Using MACE-MPA-0 in MACE, we calculate the shear modulus of 16 crystals that contain bromine one by one until we find a value within 1 GPa of 12 GPa. For each candidate we already have the mean nearest-neighbour distance from previous calculations, as listed here:

\begin{tabular}{lrr}
\hline
candidate & structure & mean nearest-neighbour distance (Å) \\
\hline
YCdBrO2 & P2\_1/m & 2.3270 \\
Co2BrN & P3m1 & 1.9499 \\
K6BrCl5 & P2/m & 3.2037 \\
CsSnI2Br & P4/mmm & 3.2956 \\
Tl3BrCl2 & P-6m2 & 3.3091 \\
RbCuAgBr4 & P4\_2/mmc & 2.6547 \\
CaMgSnPBr3 & Pmmm & 2.8746 \\
CuBr & zinc blende & 2.4884 \\
Na3BrCl2 & P-6m2 & 2.9092 \\
SrCaBrCl3 & R3m & 2.9600 \\
ThPbI2Br4 & Cc & 2.9341 \\
Sn8Sb4Br3Cl & R-3m & 3.1151 \\
NaAg4Br5 & C2/m & 2.9287 \\
Ba2NaBrO6 & Fm-3m & 2.0998 \\
CsCdBr3 & cubic perovskite & 3.0562 \\
La2B4BrClO8 & P1 & 1.6805 \\
\hline
\end{tabular}

We rely on a trend seen earlier for crystals that contain bromine: where the mean nearest-neighbour distance is larger, the shear modulus is mostly lower. This helps decide which candidate comes next.

Starting with La2B4BrClO8, we obtain 31 GPa. Too high. We move to a crystal with a larger mean nearest-neighbour distance, namely CuBr (2.4884 Å), which gives 12 GPa. This crystal meets the target of 12 GPa within the tolerance, so it is the one we were looking for, found after two runs.